Matching a set degree of spin polarisation near the Fermi level across crystals that contain barium

The question is which of 10 crystals that contain barium has a degree of spin polarisation near the Fermi level of 66.70 %, within 2.00 %. The degree of spin polarisation near the Fermi level is calculated for one candidate at a time with SCAN in VASP 6.6.1. Relaxation of the structures was done separately, with PBEsol. The candidates and their known mean atomic masses are listed below.

| candidate | structure | mean atomic mass (u) |
|---|---|---|
| BaMn2Bi2 | I4/mmm | 133 |
| BaMn2P2 | I4/mmm | 62 |
| BaVO3 | cubic perovskite | 47 |
| BaMn2As2 | I4/mmm | 79 |
| Ba2MnFeO6 | P4/mmm | 48 |
| Ba2NbFeO6 | P4/mmm | 52 |
| Ba2RuPbO6 | P4/mmm | 68 |
| BaYCrCuO5 | P4mm | 47 |
| BaMn2Sb2 | I4/mmm | 98 |
| KBaFe4As4 | C2/m | 70 |

The choice of candidate follows a rule for crystals that contain barium. In earlier results, a higher mean atomic mass mostly came with a lower degree of spin polarisation near the Fermi level.

1. The calculation for BaMn2P2 comes first. Its degree of spin polarisation near the Fermi level is 19.85 %.
2. The result falls short. Next comes BaVO3, with a lower mean atomic mass of 47 u. The calculation gives 98.72 %.
3. If the last two results are joined by a straight line, the target corresponds to a mean atomic mass of roughly 53 u. Among those not yet calculated, Ba2NbFeO6 (52 u) is nearest, and the result is 47.39 %.
4. A result that is too low calls for a lower mean atomic mass. The candidate Ba2MnFeO6 has 48 u. It yields 67.17 %.

This is the crystal sought. The search stops after four runs.